Target: a mean nearest-neighbour distance of 2.852 Å for ScZrTaV (Pmm2), to within 0.002 Å, by varying the biaxial strain in the (001) plane. Calculations were done with PBEsol in VASP. The settings open to us are limited to 0, +0.75, +1.5 and +2.25 %.

We started at +1.5 %, which gives 2.864 Å. The value so far is too high. Since stretching a crystal usually moves its atoms apart, the next run uses +0.75 %, which gives 2.853 Å. That is close enough: 2.853 Å at +0.75 %, against a target of 2.852 Å.